### Determination of the strain along [100] under uniaxial stress at which Co4Pd (Cmcm) attains a specified mean nearest-neighbour distance

The strain along [100] under uniaxial stress at which the mean nearest-neighbour distance of Co4Pd (Cmcm) reaches 2.460 Å, within 0.004 Å, is sought. It is determined by calculations with PBE in Quantum ESPRESSO 7.5. Runs are limited to the following settings: -3, -1.5, 0, +1.5 and +3 %.

The first run, at 0 %, gives 2.452 Å. Because stretching a crystal usually moves its atoms apart, a value that is too low indicates on which side the search should continue. Accordingly, +1.5 % is tried next, and 2.471 Å is obtained. The results for 0 % and +1.5 %, two adjacent settings, bracket the target of 2.460 Å, yet neither lies within the tolerance, so no setting can be given. Of the two, 0 % comes closest, with 2.452 Å. The target is reached at about +0.6 % when a straight line is drawn between the two results.